Which of the crystals that contain sulfur has the density we want

Let's search 12 crystals that contain sulfur for one whose density comes to 4.6 g/cm³, within 0.1 g/cm³, calculating one candidate at a time with r2SCAN+D3(BJ) in the unnamed plane-wave code. For every candidate, we already know the mean atomic mass, listed here:

```
candidate	mean atomic mass (u)
Si4Se7S (P3m1)	58
W4TeS7 (P3m1)	91
H5C5SN3 (P-1)	10
ZrHfSe2S2 (P3m1)	82
HfTaNb2S8 (C2/m)	67
TiSeS (P3m1)	53
Zn6Se5S (R3)	68
ZrHf2Se2S4 (Cm)	82
Zr3Hf2S10 (C2/m)	63
CuCSN (P6_3mc)	30
In2SeS (R3m)	85
SnTeS (R3m)	93
```

Because earlier results for crystals that contain sulfur show a higher mean atomic mass mostly paired with a higher density, the mean atomic mass guides which candidate to try. The first candidate is TiSeS, and it gives 4.3 g/cm³. This undershoots. The search turns to Si4Se7S, whose mean atomic mass is higher at 58 u. The result is 4.6 g/cm³. This is the crystal that meets 4.6 g/cm³, and we stop.